**The band gap of crystals of four elements and the search for a set value**

We have 9 crystals of four elements. We want one whose band gap is 3.51 eV, give or take 0.20 eV. The band gap comes from HSE06@PBE calculations in GPAW 26.7.0, one crystal after another. These calculations start from structures relaxed with PBEsol.

Known in advance: the mean atomic mass of each candidate. Here it is:

| candidate | structure | mean atomic mass (u) |
|---|---|---|
| CaZnSi2O6 | C2/c | 25.76 |
| K2NbSbO6 | P4/mmm | 38.89 |
| LiLu4AlSe8 | F-43m | 97.54 |
| Li6SbAsO8 | P2 | 22.89 |
| Al4Sb2AsP | I-4 | 57.17 |
| LaYGa2O6 | Fm-3m | 46.33 |
| SiGePb2O8 | P3 | 53.59 |
| Mg3Hg5SeS7 | P3m1 | 86.20 |
| HfGeSn2P4 | Cm | 76.55 |

Earlier results for crystals of four elements show that a higher mean atomic mass mostly goes with a smaller band gap. This guides the choice. For Mg3Hg5SeS7, the first candidate, the band gap is 0.82 eV. Too low. We move to a lower mean atomic mass and pick SiGePb2O8, whose mean atomic mass is 53.59 u. This gives 2.96 eV. A straight line through the last two results reaches the target at a mean atomic mass near 45.21 u. The closest candidate still left is LaYGa2O6 (46.33 u), which gives 4.79 eV. Result: no match. By the search rule and the data so far, the mean atomic mass should lie between 46.33 u and 53.59 u. The remaining candidates all fall outside this range. Closest result: SiGePb2O8, with 2.96 eV.